At which pressure does the mean nearest-neighbour distance of K4ZnAs2 (R-3m) reach 2.88 Å, within 0.01 Å? Calculations with PBEsol in SIESTA answer this. Each candidate setting must come from this list: 0, 0.5, 1 and 1.5 GPa.

The search opens at 0 GPa with a result of 2.90 Å. So far the result is too high, and physics points the way: pressure usually brings the atoms closer together. The search therefore tries 1 GPa and obtains 2.86 Å. A straight line through the last two runs reaches the target at about 0.50 GPa. The nearest available setting is 0.5 GPa, and it gives 2.88 Å. That meets the target of 2.88 Å within the tolerance, so no further runs are needed.